Which of 11 sheets that contain selenium reaches a minimum direct gap of 1.756 eV, within 0.060 eV? Candidates are calculated one after another with PBE+D3(BJ) in GPAW. The candidates and their mean nearest-neighbour distances, from earlier calculations:

```
candidate                         form  mean nearest-neighbour distance (Å)
Ga6TeSe5                  single layer                                2.483
GaInTeSe                      4 layers                                2.635
GaSe                      single layer                                2.469
WMo3Se4S4                     2 layers                                2.445
GaSbSe2S       turned 180°, Se over Sb                                2.625
ZnSe                          4 layers                                2.514
Sc3BiTe5Se                single layer                                2.815
BiSbSe3        turned 180°, Se over Sb                                2.858
WTeSe       parallel, Se over a hollow                                2.603
AlAuSe2                       3 layers                                2.448
ScBiTeSe2      turned 180°, Te over Sc                                2.826
```

In earlier results for sheets that contain selenium, the mean nearest-neighbour distance and the minimum direct gap mostly move in opposite directions. A candidate with a larger mean nearest-neighbour distance is therefore expected to have a smaller minimum direct gap.

The first candidate is Sc3BiTe5Se, with a minimum direct gap of 0.651 eV. To raise the value, ZnSe (mean nearest-neighbour distance 2.514 Å, so smaller) is tried: 1.791 eV. This is close enough to 1.756 eV. The crystal sought has been found after two runs.